# The change in volume per atom across sulfur-doped crystals and the search for a match

We searched 15 sulfur-doped crystals for a change in volume per atom of 3.67 % (within 0.20 %). The change in volume per atom of each candidate was computed in turn with r2SCAN+rVV10 in VASP 6.6.1. The distance to the site's neighbours of each candidate is known from earlier calculations and is listed below.

```
candidate    crystal structure                     defect  mean distance to neighbours (Å)
WMoTe2Se2                 P3m1  S-doped, cell of 36 atoms                            2.423
GaB3P2N2                    Cm  S-doped, cell of 32 atoms                            1.909
GaIn3N4                   P3m1  S-doped, cell of 32 atoms                            2.382
Zr2HfCN2                 P-3m1  S-doped, cell of 24 atoms                            2.472
Mo4Te5Se3                   Pm  S-doped, cell of 24 atoms                            2.437
IrRuBr6                  P-31m  S-doped, cell of 24 atoms                            2.184
MoPI                    P6_3mc  S-doped, cell of 24 atoms                            2.410
PbSe                 rock salt  S-doped, cell of 32 atoms                            3.015
InBr                      Cmcm  S-doped, cell of 24 atoms                            2.832
Sc2Ge2Te5                P-3m1  S-doped, cell of 36 atoms                            2.803
BN                       P-6m2  S-doped, cell of 36 atoms                            1.877
BSbN2                     P3m1  S-doped, cell of 32 atoms                            1.975
GeSb2Te2Se2                R3m  S-doped, cell of 28 atoms                            2.971
GeSe                      Pnma  S-doped, cell of 32 atoms                            2.437
W2C                      P-31m  S-doped, cell of 27 atoms                            2.301
```

Earlier results for sulfur-doped crystals show that those with a larger distance to the site's neighbours mostly have a smaller change in volume per atom, and we use this to guide the choice among them.

First in line is S-doped GeSb2Te2Se2. Its change in volume per atom is -0.60 %. To bring the result up, we pick a crystal with a smaller distance to the site's neighbours, namely S-doped Zr2HfCN2 (2.472 Å), and obtain 2.95 %. A linear estimate from the two latest results points to a distance to the site's neighbours around 2.371 Å, and S-doped GaIn3N4 (2.382 Å) is the nearest candidate still left. It gives 3.76 %. This meets the target of 3.67 % within the tolerance, so the search ends with this crystal.